# Finding the strain along a shortest lattice vector under uniaxial stress at which PdPtSe2S2 (single layer) reaches the wanted electron affinity

We want to know at which strain along a shortest lattice vector under uniaxial stress the electron affinity of PdPtSe2S2 (single layer) comes to 4.38 eV, give or take 0.01 eV. The calculations were done with PBE in GPAW 26.7.0. Keep in mind that we can run it at 0, +0.75, +1.5 and +2.25 %, and at no other setting.

At 0 %, the first calculation gave 4.19 eV. Next comes +0.75 %, with a result of 4.25 eV. The reason for this choice is that the first run, at an end of the available settings, gave a value that was too low, which leaves only one side open.

The linear estimate from the two latest runs is about +2.38 %. At +2.25 %, the nearest setting available, the result was 4.38 eV. That meets the target within the tolerance, so there was no need to go further. In all, the search used three runs.

The table below lists every run from the steps above, in the order they were done.

| strain (%) | electron affinity (eV) |
|---|---|
| 0 | 4.19 |
| 0.75 | 4.25 |
| 2.25 | 4.38 |